Which of 12 crystals of three elements has a minimum direct gap of 2.2 eV, within 0.1 eV? We calculate the minimum direct gap one candidate at a time with SCAN in GPAW 26.7.0. The crystal structures used here are relaxed beforehand with r2SCAN+rVV10.

We start from the mean atomic mass, already known for all candidates:

| candidate | mean atomic mass (u) |
|---|---|
| Si3SnO6 (R3) | 29.90 |
| SnPb3O6 (R3) | 83.63 |
| GeSnSe2 (Pm) | 87.32 |
| HgGeS (P3m1) | 101.76 |
| Ge2TeSe (Pmc2_1) | 87.96 |
| MgSn5Se6 (P4mm) | 90.97 |
| MgSn5O6 (P4mm) | 59.49 |
| Ge3SnO6 (R3) | 43.26 |
| Ge4TeSe3 (Pm) | 81.88 |
| GeSnS2 (P4mm) | 63.86 |
| AlB2N3 (C2/m) | 15.10 |
| GeSnO2 (P4mm) | 55.83 |

Earlier results for crystals of three elements show that those with a higher mean atomic mass mostly have a smaller minimum direct gap. We use this to guide the choice.

Our first calculation, for HgGeS, yields 1.6 eV. Too low, so we pick Ge2TeSe, with a lower mean atomic mass of 87.96 u, and get 0.8 eV. For Ge2TeSe, the value goes the wrong way, which shows that the mean atomic mass is not all that counts. We need a higher result, so we take GeSnO2, with a lower mean atomic mass of 55.83 u. The calculation gives 2.1 eV. This crystal meets the target of 2.2 eV, so the search ends after three runs.